The question here is which share of Zr replaced by Hf brings the lattice parameter c of Zr3Ti5N4 (Amm2) to 7.3561 Å within 0.0050 Å, and we address it with PBEsol in VASP 6.6.1. Because the runs could be performed only at 0, 33.3, 66.7 and 100 %, the search for the wanted value is restricted to these settings.

Starting at 33.3 %, the calculation returns 7.4216 Å. The value is too high. Because one run cannot indicate the direction, a second one at 100 % is needed, and it gives 7.3548 Å. That is close enough to the target of 7.3561 Å, and the search is complete after two runs.